We look for a crystal among 13 films that contain aluminium whose electron affinity is 4.712 eV, within 0.050 eV. The electron affinity is calculated with LDA, using SIESTA, for one candidate after the other. Note the two steps: the structures were relaxed with PBE, and the properties were calculated afterwards with a different method. For each candidate we already have the band gap from previous calculations:

```
candidate          crystal structure                    film  band gap (eV)
AlGaTlP3(010)                   Imm2                   8.0 Å           1.08
ScAlN2(001)                        –  9 Å, Al at the surface           0.41
AlInCu2Se4(11-20)              P-3m1                   9.9 Å           0.57
AlIn2AsP2(11-20)                P3m1                   6.2 Å           0.62
Al2InSb3(11-20)                 P3m1                   9.0 Å           0.85
AlBN2(11-20)                     R3m                   8.6 Å           2.32
AlGa2SbAs2(010)                   Cm                   6.3 Å           0.23
InAlSb2(11-20)                   R3m                   4.5 Å           1.23
AlGa2Sb3(100)                   Imm2                   4.4 Å           1.11
AlIn2Sb3(100)                  I-4m2                   4.6 Å           1.09
AlIn2N3(100)                  Cmc2_1                   5.1 Å           0.28
AlGa2As3(11-20)                 P3m1                   8.1 Å           1.11
AlIn2SbAs2(100)                 Imm2                   8.7 Å           0.89
```

For films that contain aluminium, a larger band gap has mostly gone together with a smaller electron affinity in earlier results, and this helps us decide which candidate to try.

The first candidate is Al2InSb3(11-20), with an electron affinity of 4.003 eV.

That is too low. Moving to a smaller band gap, we take AlIn2N3(100), whose band gap is 0.28 eV. Its result is 4.678 eV.

That is close enough to 4.712 eV, and the search among the crystals is complete.